# Search among films with (110) faces for a specified electron affinity

The aim is to find which of 11 films with (110) faces has an electron affinity of 3.453 eV, to within 0.100 eV. The electron affinity is calculated for one candidate at a time with PBE in SIESTA. The band gap of each candidate is known from earlier calculations and is listed below.

```json
[
  {"candidate": "Sc2Si2O7(110)", "crystal structure": "C2/m", "film": "5.1 Å", "band gap (eV)": 3.6},
  {"candidate": "Cs2PbCl6(110)", "crystal structure": "Fm-3m", "film": "7.6 Å", "band gap (eV)": 1.6},
  {"candidate": "NaLiSe(110)", "crystal structure": "–", "film": "10 Å, Li at the surface", "band gap (eV)": 2.3},
  {"candidate": "BaWO4(110)", "crystal structure": "I4_1/amd", "film": "11.3 Å", "band gap (eV)": 4.2},
  {"candidate": "Mg2CdO3(110)", "crystal structure": "I4/mmm", "film": "6.7 Å", "band gap (eV)": 1.4},
  {"candidate": "Cs2SnI4Br2(110)", "crystal structure": "Imm2", "film": "6.9 Å", "band gap (eV)": 0.9},
  {"candidate": "ZrO2(110)", "crystal structure": "I4_1/amd", "film": "4.3 Å", "band gap (eV)": 2.6},
  {"candidate": "Li3Al3H2F10(110)", "crystal structure": "–", "film": "9 Å, H at the surface", "band gap (eV)": 5.6},
  {"candidate": "Sc2Al2InN5(110)", "crystal structure": "C2/m", "film": "5.9 Å", "band gap (eV)": 0.6},
  {"candidate": "LiSi2N3(110)", "crystal structure": "–", "film": "9 Å, Li at the surface", "band gap (eV)": 3.6},
  {"candidate": "CdS(110)", "crystal structure": "zinc blende", "film": "6.3 Å", "band gap (eV)": 1.9}
]
```

For films with (110) faces, previous results indicate that the electron affinity is mostly smaller where the band gap is larger, and the search makes use of this. Cs2SnI4Br2(110) is taken first, and its electron affinity is 4.836 eV. Since the result is above the target, ZrO2(110) is chosen next for its larger band gap of 2.6 eV. Its result is 2.458 eV. A straight line through the two most recent results gives an estimated band gap of 1.9 eV for the target. CdS(110), whose band gap of 1.9 eV is the nearest available, gives 3.841 eV. Drawing a straight line through the two latest results gives a band gap of about 2.1 eV. NaLiSe(110), with 2.3 eV, is the nearest of those remaining and gives 2.761 eV. No crystal meeting the requirement was identified. The results gathered so far, together with the selection rule, indicate a band gap in the range 1.9 eV to 2.3 eV. There is no untried candidate in that range. Of the crystals examined, CdS(110) came nearest, at 3.841 eV.